## Locating a given formation energy among crystals of space group P4/nmm

The question addressed was which of 11 crystals of space group P4/nmm would have a formation energy of -0.73 eV/atom with a tolerance of 0.10 eV/atom. Calculations with PBE+U in VASP 6.6.1 were performed on one candidate at a time. The mean atomic mass of each candidate was already known and is listed in the following table.

```
candidate,mean atomic mass (u)
EuIr2SiGe,127.4
Ba2NiO3F,57.2
Sr2VO3F,41.9
Ba2CrO3F,56.2
LiAlNi2O4,26.9
EuAu3Si,154.2
GdNi8Rh2Si2,68.4
CsLaCrO4,55.4
NaCo2BiO4,51.7
CdCo2GeO5,42.5
GdGa2Au2,138.1
```

Among crystals of space group P4/nmm, a higher mean atomic mass had been found mostly to go with a higher formation energy in earlier results. The search made use of this trend. The first calculation, for CdCo2GeO5, yielded -1.50 eV/atom. As the value fell short of the target, the next candidate was Ba2NiO3F, whose mean atomic mass was higher at 57.2 u. The result was -2.57 eV/atom. Contrary to the rule of thumb, the calculation for Ba2NiO3F led away from the target. The mean atomic mass was therefore not a complete guide. To raise the result, a candidate with a higher mean atomic mass was selected, namely EuIr2SiGe (127.4 u). It gave -0.73 eV/atom. This result identified the crystal that had been sought, after three runs.